Identification among crystals that contain potassium of a crystal with a given band gap

The question addressed here is which of 10 crystals that contain potassium reaches a band gap of 2.65 eV, with a tolerance of 0.20 eV. It is answered by calculating the band gap with LDA in GPAW, candidate by candidate. The calculations start from structures that had already been relaxed at the r2SCAN level. The table below gives the known mean atomic mass for every candidate.

```
candidate,structure,mean atomic mass (u)
KYHf2O6,Amm2,58.10
K3InF6,Fm-3m,34.61
KGeI3,cubic perovskite,98.49
KCdGeO3F,P-6m2,41.59
KHf2BiO6,I-42m,70.11
RbKS3,Cmc2_1,44.15
K2IBr,P4/mmm,71.25
KHgBr3,cubic perovskite,95.88
KYS2,R-3m,48.03
KCl,rock salt,37.27
```

Among crystals that contain potassium, earlier results indicate that a higher mean atomic mass mostly goes with a smaller band gap. The choice of candidates follows this trend.

The first candidate is KCdGeO3F, whose band gap comes out as 0.75 eV. This lies below the target. With its lower mean atomic mass of 34.61 u, K3InF6 is calculated next and gives 5.04 eV. A straight line through the last two results puts the target at a mean atomic mass of about 38.50 u. Among the remaining candidates, KCl comes nearest, with 37.27 u, and it gives 4.62 eV. After three runs, the search is closed without a result. The rule used to select candidates, taken together with the values already computed, places the required mean atomic mass between 37.27 u and 41.59 u. No untried candidate lies in this range. Of the crystals examined, KCdGeO3F came nearest, with 0.75 eV.